The question here is which of 12 crystals of four elements has a maximum zone-centre phonon frequency without LO shift of 567 cm⁻¹, within 20 cm⁻¹. The maximum zone-centre phonon frequency without LO shift is calculated with PET-MAD-S 1.6 in UPET 0.3.1, one candidate at a time. The mean atomic mass of each candidate is already known and is listed below.

```
candidate    structure  mean atomic mass (u)
ZrHfGeN            R3m                  89.1
Zn3HgTe2S2        P3m1                  89.5
Al3In3PN5         P3m1                  43.9
HfZnCu2Se4       I-42m                  85.9
NaSr2SiI          P4mm                  70.6
Si3Ge3Sn2C2        R3m                  56.4
NaAgBrF            R3m                  57.4
Mg2Zn3HgTe6       P3m1                 100.9
HfNbSiGe          Pmmm                  93.0
Ti3VSi2Ge2        Pmmm                  49.5
GaAgB4C4          P2/m                  26.9
AlInBiP           Pmm2                  95.4
```

The choice is guided by what earlier results show for crystals of four elements: where the mean atomic mass is higher, the maximum zone-centre phonon frequency without LO shift is mostly lower. We start with NaSr2SiI. Its maximum zone-centre phonon frequency without LO shift is 279 cm⁻¹. Since the value falls short of the target, Ti3VSi2Ge2 was taken next because of its lower mean atomic mass of 49.5 u. The result is 393 cm⁻¹. Too low. Moving to a lower mean atomic mass, the search takes GaAgB4C4, at 26.9 u, which returns 1133 cm⁻¹. From a linear estimate based on the last two results, the target should lie at a mean atomic mass of roughly 44.2 u. We take Al3In3PN5, whose mean atomic mass of 43.9 u is nearest, and get 792 cm⁻¹. No candidate was found. Going by the results collected and the rule used to choose candidates, a crystal that meets the target would have a mean atomic mass between 43.9 u and 49.5 u. None of the candidates still untried falls there. The best result, 393 cm⁻¹, belongs to Ti3VSi2Ge2.